The question is which pressure brings the volume per atom of GaIn3P4 (Pmmm) to 18.63 Å³, within 0.07 Å³. Calculations with PET-OMAD-S in UPET 0.3.1 answer it. The set of possible settings is limited to 0, 1.5, 3 and 4.5 GPa.

First setting: 3 GPa. Result: 19.01 Å³.

The value so far is too high. It is known that pressure lowers the volume per atom. This points to 4.5 GPa. The run there gave 18.65 Å³.

This is close enough to 18.63 Å³. The search is complete.